At which biaxial strain in the (001) plane does the band gap of Ge4TeSe2S (Pm) reach 0.68 eV, within 0.02 eV? Calculations with PBE in VASP 6.6.1 answer this. Before these calculations, rVV10 relaxes the crystal structures. Only the settings -1.5, -1, -0.5 and 0 % are available for calculation.

At −1 %, the calculation returns 0.63 eV. We are below the target but cannot yet tell which way to move, so the next run uses −0.5 % and returns 0.72 eV. The target of 0.68 eV falls in the gap between neighbouring settings −1 % and −0.5 %, and both results miss it by more than the tolerance. The search therefore settles on the nearer one, −0.5 %, with 0.72 eV, and notes that a straight line between the two results meets the target at about −0.72 %.